Searching among crystals that contain tin for a crystal with a chosen minimum direct gap

Calculations at the SCAN level in VASP are used here to find, one by one, which of 13 crystals that contain tin has a minimum direct gap of 2.958 eV, within 0.100 eV. All structures come from an earlier relaxation with r2SCAN.

Known values of mean atomic mass for the candidates are collected below.

| candidate | mean atomic mass (u) |
|---|---|
| Cd2Sn3O8 (C2/m) | 55 |
| MgCdSn2P4 (I-4) | 62 |
| HfSiSn2O8 (C2/m) | 48 |
| K2SnCl6 (Fm-3m) | 46 |
| HfSnS4 (Imma) | 71 |
| SnSiO4 (P-3m1) | 35 |
| ZrSnPb2O6 (P4mm) | 72 |
| GeSn3O8 (P312) | 46 |
| Si3Sn (P2/m) | 51 |
| ZnSnO2 (I4_1/amd) | 54 |
| Ge3Sn2Se4S (Cm) | 80 |
| Ge2SnN4 (P2_1/m) | 46 |
| Mg4HfSnO8 (P2/m) | 37 |

For crystals that contain tin, earlier results indicate that minimum direct gap mostly falls where mean atomic mass is higher. The search uses this to pick candidates.

1. The first candidate is Cd2Sn3O8, with a minimum direct gap of 1.721 eV.
2. Too low. Next is K2SnCl6, whose mean atomic mass of 46 u is lower, with a result of 2.901 eV.

Being within the tolerance, this crystal concludes the search.